### Biaxial strain in the (0001) plane as a control on the isotopically pure lattice thermal conductivity at 300 K of AlCuO2 (R-3m)

For AlCuO2 (R-3m), the question is which biaxial strain in the (0001) plane yields an isotopically pure lattice thermal conductivity at 300 K of 70.4 W/(m K) within 1.0 W/(m K). Calculations with PBEsol, carried out in VASP, provide the answer. Calculations are available only at the following settings: -3, -2, -1 and 0 %.

The search opens with a run at 0 %, which gives 61.3 W/(m K). A value that is too low at the very end of the range leaves only one direction open. The search accordingly moves to -1 %, where the result is 70.9 W/(m K). The value falls within the tolerance, and the search stops here, having used two runs. An interpolation between the runs places the exact value of 70.4 W/(m K) near -0.95 %.